## The minimum direct gap of InAgSe2 (I-42d) as a function of thickness of a film with (110) faces, and where it hits the target

This search concerns InAgSe2 (I-42d): which thickness of a film with (110) faces gives a minimum direct gap of 1.45 eV, within 0.03 eV? Each run is an r2SCAN calculation in the unnamed plane-wave code. The settings available for the runs are 6.6, 8.8, 10.9 and 13.1 Å, and no others.

The search opens with a run at 6.6 Å, which gives 1.75 eV. The value from the first run, made at the extreme setting, is too high. With only one direction left, we take 10.9 Å next. The result is 1.33 eV. The results at 6.6 Å and 10.9 Å enclose the target. Next comes 8.8 Å, between them, which gives 1.44 eV. This is within the tolerance, so the search ends here.